Mean nearest-neighbour distance of TiMoTe4 (P2_1/m) as a function of biaxial strain in the (001) plane

Calculations with LDA in SIESTA 5.4.2 are used to find the biaxial strain in the (001) plane at which the mean nearest-neighbour distance of TiMoTe4 (P2_1/m) comes to 2.7115 Å, allowing a deviation of 0.0010 Å. Only the settings -3, -1.5, 0, +1.5 and +3 % are accessible to calculation.

The search begins at 0 %, where the value obtained is 2.7204 Å. At this stage the result is too high. It is known that stretching a crystal usually moves its atoms apart, and the search therefore moves to -3 %, where the value is 2.7116 Å. This value lies within the tolerance, so no further runs are needed.